**Searching crystals of space group P-6m2 for a target transverse speed of sound**

Using MACE-MPA-0 in MACE, we calculate the transverse speed of sound of 10 crystals of space group P-6m2 one by one until one reaches 3.034 km/s, within 0.100 km/s. The following table collects the mean nearest-neighbour distance of the candidates from earlier calculations.

```
candidate  mean nearest-neighbour distance (Å)
Mo2AsP                                   2.461
ScGaIn2O6                                2.056
MnBC                                     1.870
Co2CuRu                                  2.553
Ag3Pd3Sn2                                2.894
CoRu7                                    2.626
Mg2PCl                                   2.581
TiNb2N3                                  2.195
Cu3Pd3Sn2                                2.724
Sc2Se2S                                  2.633
```

For crystals of space group P-6m2, previous results suggest a simple guide: where the mean nearest-neighbour distance is larger, the transverse speed of sound is mostly lower. The candidates are picked with this in mind. For Sc2Se2S, the first candidate, the calculated transverse speed of sound is 2.305 km/s. The value is too low. A smaller mean nearest-neighbour distance should help, so Mo2AsP (2.461 Å) is next. Its result is 3.929 km/s. Joining the last two results by a straight line, the target falls at a mean nearest-neighbour distance of roughly 2.556 Å. Among those left, Co2CuRu with 2.553 Å is nearest, and its result is 3.004 km/s. This crystal is the one that was looked for, so the search ends here.